We ask at which share of Zr replaced by Ti the Young's modulus of Zr4HfN5 (Immm) reaches 367.97 GPa, within 2.00 GPa. We answer this with PET-MAD-S 1.6 calculations in UPET. Calculations are available only at 25, 50, 75 and 100 %.

We start at 75 %. This gives 356.00 GPa. The result lies below the target. A second run at 25 % is needed to find the direction. It yields 334.88 GPa. The change moved away from the target. The next run is on the opposite side, at 100 %. This yields 367.38 GPa. With this result inside the tolerance, the search stops.